Which of 13 crystals of space group P4/mmm has a density of 3.0 g/cm³, within 0.3 g/cm³? The density is calculated with MACE-MPA-0 in MACE 0.3.16 for one candidate at a time.

Already known for each candidate is the mean atomic mass, given in the following table.

| candidate | mean atomic mass (u) |
|---|---|
| Sr2InPO6 | 41.7 |
| Cd2SeS | 84.0 |
| KNaAu2 | 114.0 |
| Ti2GePbO6 | 47.2 |
| ZrNbRu2 | 96.6 |
| Co4NiRu5 | 80.0 |
| Ca3AlN3 | 27.0 |
| BaCa2Sn3O9 | 47.8 |
| Fe4CoNi2Cu | 57.9 |
| Al2Ni9Ge | 54.6 |
| RbMg4As2P | 45.4 |
| AlInIr6 | 161.9 |
| La2LuScO6 | 59.4 |

Earlier results for crystals of space group P4/mmm show that those with a higher mean atomic mass mostly have a higher density, which guides the choice among these candidates. For Al2Ni9Ge, the first candidate, the result is 8.0 g/cm³. Too high a result calls for a lower mean atomic mass, and Ca3AlN3, with 27.0 u, gives 2.7 g/cm³. The crystal thus meets the target within the tolerance, and the search ended.